We screen 12 crystals of space group I4_1/amd for a band gap of 1.13 eV, with a tolerance of 0.20 eV. Each calculation uses RPBE in SIESTA and treats a single candidate. Previous calculations provide the volume per atom for all candidates. The table below collects them.

\begin{tabular}{lr}
\hline
candidate & volume per atom (Å³) \\
\hline
NbAl & 17.2 \\
CaCrO4 & 14.7 \\
ZrO2 & 14.9 \\
SrSi2 & 23.8 \\
SiO2 & 9.0 \\
NaYO2 & 14.4 \\
ZrSiO4 & 11.4 \\
TiAl & 16.8 \\
NbO2 & 12.3 \\
TiO2 & 12.0 \\
NaLuO2 & 13.7 \\
ScAlN2 & 10.3 \\
\hline
\end{tabular}

In earlier results for crystals of space group I4_1/amd, a larger volume per atom usually accompanies a smaller band gap. Candidates are chosen with this in mind.

The search begins with NbO2. Its band gap is 0.00 eV.

The result is too low. We therefore pick a crystal with a smaller volume per atom: ScAlN2, at 10.3 Å³. It gives 1.00 eV.

This lies within the tolerance, so this crystal is the one looked for.